At which pressure does the lattice parameter b of Li2BiSbS4 (Pmma) come to 5.368 Å, within 0.002 Å? Calculations with PBE in GPAW 26.7.0 are used to answer this. Calculations are available only at the following settings: 0, 0.5, 1 and 1.5 GPa.

At 0 GPa, the first run yields 5.375 Å. It is known that pressure usually shortens the lattice parameters. With the current value too high, the next run therefore uses 1 GPa and returns 5.354 Å. A straight line through the last two runs reaches the target at about 0.33 GPa. The nearest available setting is 0.5 GPa, which gives 5.364 Å. The search ends without a suitable setting. The target of 5.368 Å lies between the results for the adjacent settings 0 GPa and 0.5 GPa, yet both fall outside the tolerance. The closer of the two is 0.5 GPa, with 5.364 Å. A straight line between them reaches the target at roughly 0.32 GPa.